## Finding the pressure that gives LuNi2B2C (I4/mmm) a wanted volume per atom

We want the volume per atom of LuNi2B2C (I4/mmm) to be 10.11 Å³, within 0.01 Å³, and vary the pressure to get there. The calculations use r2SCAN in the unnamed plane-wave code. The calculations are limited to 0, 2, 4 and 6 GPa, and no other settings are possible.

We start at 0 GPa and obtain 10.40 Å³. Current value: too high. Because pressure lowers the volume per atom, the search moves toward 4 GPa. Result: 10.21 Å³. A linear estimate through the two latest runs points to about 6.1 GPa. Taking the nearest setting, 6 GPa, we obtain 10.11 Å³. The result falls within the tolerance. No further runs are needed.